For ZnS (zinc blende), we searched for the strain along [111] under uniaxial stress that brings the transverse strain to -0.34 %, allowing a deviation of 0.08 %, using Stillinger-Weber as implemented in LAMMPS. Runs are available at -2, -1, +1 and +2 % and at no other settings.

At -1 %, the starting point, the result is 0.42 %.
The value so far is too high. Since a crystal that is stretched in one direction usually shrinks across it, the next run moved to +2 %, which gave -0.69 %.
Following a straight line through the two most recent runs, we expect the target around +1.1 %. At +1 %, the nearest available setting, we obtain -0.37 %.
This meets the target of -0.34 % within the tolerance, which concludes the search.

The following table brings together each of these runs in the order they were made.

```
strain (%)	transverse strain (%)
-1	0.42
2	-0.69
1	-0.37
```